Density of GaN (zinc blende) as a function of biaxial strain in the (110) plane, and where it meets the target

The question here is at which biaxial strain in the (110) plane the density of GaN (zinc blende) reaches 5.87 g/cm³, within 0.01 g/cm³. I answered it with Stillinger-Weber calculations in LAMMPS. Keep in mind that we can run it at -1.2, 0, +1.2 and +2.4 %, and at no other setting.

The first run, at 0 %, gave 6.05 g/cm³. The value so far is too high. Since stretching a crystal usually lowers its density, the next setting belongs on the side that corrects this, so I tried +2.4 %, which gives 5.87 g/cm³. This result is close enough to 5.87 g/cm³, so no further runs are needed. The search took two runs in total.